## Looking for the right defect formation energy among nitrogen interstitials

Which of these 10 nitrogen interstitials has a defect formation energy of 3.0 eV, within 0.1 eV? We find out by calculating defect formation energy for one candidate after another with PBE in VASP 6.6.1.

The table below collects the maximum shift of a host atom of the candidates, as found in earlier calculations.

```json
[
  {"candidate": "TiO2", "crystal structure": "P4_2/mnm", "defect": "N interstitial, cell of 25 atoms", "max. shift of a host atom (Å)": 0.69},
  {"candidate": "Hf5CN4", "crystal structure": "R-3m", "defect": "N interstitial, cell of 31 atoms", "max. shift of a host atom (Å)": 0.18},
  {"candidate": "NbC", "crystal structure": "rock salt", "defect": "N interstitial, cell of 33 atoms", "max. shift of a host atom (Å)": 0.22},
  {"candidate": "ZrHfN2", "crystal structure": "P-6m2", "defect": "N interstitial, cell of 37 atoms", "max. shift of a host atom (Å)": 0.66},
  {"candidate": "SiGe2Sn3N8", "crystal structure": "Imm2", "defect": "N interstitial, cell of 29 atoms", "max. shift of a host atom (Å)": 0.47},
  {"candidate": "ZrSi", "crystal structure": "Cmcm", "defect": "N interstitial, cell of 25 atoms", "max. shift of a host atom (Å)": 0.13},
  {"candidate": "ZrHfCN", "crystal structure": "R3m", "defect": "N interstitial, cell of 29 atoms", "max. shift of a host atom (Å)": 0.17},
  {"candidate": "Al", "crystal structure": "hcp", "defect": "N interstitial, −2.4% biaxial strain in the (0001) plane, cell of 37 atoms", "max. shift of a host atom (Å)": 0.18},
  {"candidate": "TiTaNbC3", "crystal structure": "P3m1", "defect": "N interstitial, cell of 25 atoms", "max. shift of a host atom (Å)": 0.17},
  {"candidate": "Pt", "crystal structure": "fcc", "defect": "N interstitial, cell of 28 atoms", "max. shift of a host atom (Å)": 0.18}
]
```

Here's a helpful pattern: among nitrogen interstitials, the maximum shift of a host atom and the defect formation energy tend to rise together. A larger maximum shift of a host atom mostly means a higher defect formation energy. Starting with the N interstitial in TiO2, the result is 4.6 eV. Since the result is above the target, we pick the N interstitial in ZrHfN2 with its smaller maximum shift of a host atom of 0.66 Å. That gives 3.0 eV. This one meets the target of 3.0 eV within the tolerance, which makes it the crystal we were after.